**Finding the share of Sb replaced by As at which Al2InB3Sb6 (Cm) reaches a set volume per atom**

Problem: at which share of Sb replaced by As does the volume per atom of Al2InB3Sb6 (Cm) reach 21.9 Å³, within 0.3 Å³? Calculations with PET-OMat-S in UPET answer this. The setting must be one of 0, 16.7, 50, 83.3 and 100 %, as no other runs are possible.

At 100 %, the first run gives 19.5 Å³. Result of the first run: too low, at an extreme setting. That leaves the settings on one side only. Next: 83.3 %, which gives 20.3 Å³. A straight line through the last two runs reaches the target at about 50 %. The nearest available setting is 50 %, which gives 22.0 Å³. Here the result meets the target of 21.9 Å³ within the tolerance, and the search is finished.